We want to find, among 12 hafnium vacancies, one with a defect formation energy of 17.815 eV, give or take 0.300 eV. I calculate the defect formation energy with LDA in VASP for one candidate after the other.

From earlier calculations, the outward shift of the neighbours of each candidate is already known. Here they are:

| candidate | crystal structure | defect | mean outward shift of neighbours (Å) |
|---|---|---|---|
| Hf3Cu4Ge2 | P-62m | Hf vacancy, cell of 26 atoms | −0.033 |
| Hf2TiAlC4 | Pmmm | Hf vacancy, cell of 31 atoms | 0.060 |
| HfNbN2 | P-3m1 | Hf vacancy, cell of 31 atoms | 0.065 |
| ZrHfMoN3 | P3m1 | Hf vacancy (site 1 of 2), cell of 47 atoms | 0.065 |
| Hf5CN4 | R-3m | Hf vacancy (site 3 of 3), cell of 29 atoms | 0.072 |
| HfNbCN | R3m | Hf vacancy, cell of 27 atoms | 0.068 |
| ZrHfTa2Si4 | Pmm2 | Hf vacancy, cell of 31 atoms | −0.066 |
| HfSnO4 | P2_1/m | Hf vacancy, cell of 23 atoms | 0.154 |
| HfTiC2 | R-3m | Hf vacancy, cell of 27 atoms | 0.067 |
| HfSeS | – | Hf vacancy, sheet, cell of 35 atoms | 0.104 |
| HfTi2CN2 | P-3m1 | Hf vacancy, cell of 23 atoms | 0.081 |
| Hf2Si | I4/mcm | Hf vacancy, cell of 23 atoms | −0.002 |

In earlier results for hafnium vacancies, the ones with a larger outward shift of the neighbours were mostly also the ones with a higher defect formation energy, and that guided the order of the search. The first candidate was the Hf vacancy in Hf3Cu4Ge2, with a defect formation energy of 3.064 eV. That is too low, so the next candidate has a larger outward shift of the neighbours: the Hf vacancy in HfSnO4, with 0.154 Å. It gave 17.771 eV. That matches the target of 17.815 eV within the tolerance, so this is the crystal I was looking for. It took two runs to find it.